## Which share of La replaced by Y gives LaScO3 (Pnma) the wanted lattice parameter c

The target was a lattice parameter c of 5.64 Å for LaScO3 (Pnma), within 0.01 Å, reached by varying the share of La replaced by Y. The calculations used SevenNet-0 in SevenNet 0.13.0. Runs were possible only at 0, 25, 50, 75 and 100 %.

At 100 %, the first run gave 5.46 Å. The search opened at an extreme setting. The value there was under the target, so the next run moved inward to 75 %, which yielded 5.52 Å.

A linear estimate from the last two runs put the target near 25 %. The run at 25 %, the closest setting available, gave 5.64 Å. That met the target of 5.64 Å within the tolerance, which closed the search.